To locate the biaxial strain in the (0001) plane giving a maximum zone-centre phonon frequency without LO shift of 128.4 cm⁻¹ (within 0.6 cm⁻¹) for GeTe (R3m), a series of PBE calculations was run in the unnamed code. The grid of settings comprised 0, +0.75, +1.5 and +2.25 % only.

The search began at 0 %, where the value was 137.1 cm⁻¹. A value that was too high came from the first run, which used an extreme setting. The remaining settings all lay on one side, so +0.75 % was taken next, with a result of 132.8 cm⁻¹. A linear estimate from the last two runs placed the target near +1.52 %, so the next run was made at +1.5 %, the closest available setting. It gave 128.7 cm⁻¹. This lay close enough to the target of 128.4 cm⁻¹, and the search stopped after three runs.